**Solution sheet: density of crystals that contain rhenium**

Goal: a density of 8.7 g/cm³, within 0.2 g/cm³. Candidates: 16 crystals that contain rhenium. Method: rVV10 in the unnamed plane-wave code, one candidate per run. For every candidate, the mean atomic mass is already available:

| candidate | structure | mean atomic mass (u) |
|---|---|---|
| ReW2SnS8 | P3m1 | 77.4 |
| Nb3ReSe8 | Cm | 91.4 |
| ReSnSeS3 | P3m1 | 80.0 |
| ReWS4 | P-6m2 | 83.0 |
| Cu2ReCl6 | R-3 | 58.4 |
| Re2TeSe2S | P3m1 | 115.0 |
| ReMo3S8 | Pmm2 | 60.9 |
| Li2ReCl6 | R-3 | 45.9 |
| Re3WO12 | Pmm2 | 58.4 |
| ReWTeS3 | P2_1/m | 99.0 |
| Re2Sn2Te7Se | P3m1 | 131.8 |
| Re2TeS3 | P3m1 | 99.4 |
| ReWSeS3 | P3m1 | 90.9 |
| ReWTe2S2 | P3m1 | 114.9 |
| ReSnS4 | P-6m2 | 72.2 |
| ReMo3S8 | Imm2 | 60.9 |

Earlier results for crystals that contain rhenium help here. In these, the density is mostly higher when the mean atomic mass is higher. The first candidate is ReSnSeS3. Its density comes out as 6.0 g/cm³. The result is below the target. We pick a crystal with a higher mean atomic mass. This is Re2TeSe2S, at 115.0 u. It gives 8.9 g/cm³. This crystal fits. The search stops here.